I ask which of 12 films that contain gallium has a minimum direct gap of 1.22 eV, within 0.07 eV, and calculate the minimum direct gap one candidate at a time with PBE in VASP 6.6.1. The table gives the mean nearest-neighbour distance of every candidate, as obtained in earlier calculations.

```
candidate	crystal structure	film	mean nearest-neighbour distance (Å)
Ga2InN3(010)	Imm2	10.0 Å	1.9628
Ga4SbAs2P(010)	Cm	8.2 Å	2.4473
AlGaAg2O4(11-20)	P-3m1	4.5 Å	1.9040
GaP(110)	zinc blende	7.8 Å	2.3566
Al2GaIn2P5(010)	Cm	8.0 Å	2.3960
Al2GaSbAs2(11-20)	P3m1	6.3 Å	2.5129
Ga2SbAs(11-20)	P3m1	8.4 Å	2.5170
GaInAsN(11-20)	P3m1	7.4 Å	2.1712
Al4GaN5(10-10)	–	14 Å, Ga at the surface	1.8731
AlGaPN(11-20)	P3m1	3.5 Å	1.9324
AlGa5N6(10-10)	P31m	9.6 Å	1.9007
Ga4InAs5(100)	Imm2	8.3 Å	2.4914
```

For films that contain gallium, earlier results indicate that the minimum direct gap is mostly smaller where the mean nearest-neighbour distance is larger. This guides my choice.

1. A first calculation for AlGaPN(11-20) yields 2.41 eV.
2. The value lies above the target, so I select Al2GaIn2P5(010), with a larger mean nearest-neighbour distance of 2.3960 Å. I find 1.62 eV.
3. The result exceeds the target. I therefore choose Ga2SbAs(11-20), whose mean nearest-neighbour distance is larger at 2.5170 Å, and obtain 1.08 eV.
4. A linear estimate from the last two points gives a mean nearest-neighbour distance of about 2.4856 Å. I therefore calculate Ga4InAs5(100), with 2.4914 Å the closest remaining, and get 1.04 eV.
5. Against expectation, Ga4InAs5(100) moves the result away from the target. The mean nearest-neighbour distance clearly does not tell the whole story. With the result below the target, I move to Ga4SbAs2P(010), whose mean nearest-neighbour distance of 2.4473 Å is smaller. The calculation gives 1.16 eV.

The value agrees with 1.22 eV within the tolerance, so this crystal is the answer to the search.